At which biaxial strain in the (0001) plane does the effective hole mass of Mo4SeS7 (P3m1) reach 0.992 mₑ, within 0.008 mₑ? Calculations with LDA in SIESTA 5.4.2 answer the question. The crystal structures had been relaxed with PBE+D3(BJ) before these calculations. Calculations are available only at -1.5, -1, -0.5 and 0 %.

A first run at -1.5 % yields 1.042 mₑ. The search began at the end of the range of settings, where the result came out too high. This leaves settings on one side only. With -0.5 % the calculation gives 0.917 mₑ. Drawing a straight line through the last two results puts the target near -1.10 %. The run is made at -1 %, the nearest available setting, and gives 0.991 mₑ. The target is reached within the tolerance, and the search finishes here.